Among 11 crystals of space group R-3c that contain oxygen, which has a band gap of 6.79 eV? We accept a deviation of 0.20 eV. The band gap comes from PBE0@PBE calculations in GPAW, one candidate at a time. PBEsol was used for the relaxation that preceded these calculations.

The mean atomic mass of every candidate is known in advance. It is listed below.

| candidate | mean atomic mass (u) |
|---|---|
| Rh2O3 | 51 |
| LiNbO3 | 30 |
| Cs6Cl4O | 87 |
| HfZnO3 | 58 |
| LaAlO3 | 43 |
| LuBO3 | 47 |
| CdCO3 | 34 |
| ZnCO3 | 25 |
| BaSnO3 | 61 |
| YAlO3 | 33 |
| HfHgO3 | 85 |

In crystals of space group R-3c that contain oxygen, a higher mean atomic mass tends to come with a smaller band gap. Earlier results show this, and it steers the next pick.

First comes Rh2O3, with a result of 2.85 eV. Since the value is too low, the next candidate has a lower mean atomic mass. That is ZnCO3, with 25 u. Its result is 6.68 eV. That matches the target of 6.79 eV. The search ends here.